To find the strain along [010] under uniaxial stress that brings the density of Ta2NbSi6 (C222) to 7.81 g/cm³ within 0.01 g/cm³, runs with PBE in CP2K are made at several settings. Runs could be performed at -1.2, 0, +1.2 and +2.4 % and at no other settings.

A first calculation at 0 % gives 7.83 g/cm³.

Here the value was too high, and stretching a crystal usually lowers its density. The next setting chosen on that basis was +1.2 %, giving 7.76 g/cm³. The search therefore ends without a match. Its closest result is 7.83 g/cm³, obtained with 0 %. The target of 7.81 g/cm³ lies between the results for 0 % and +1.2 %, and a straight line through them would reach it at roughly +0.3 %.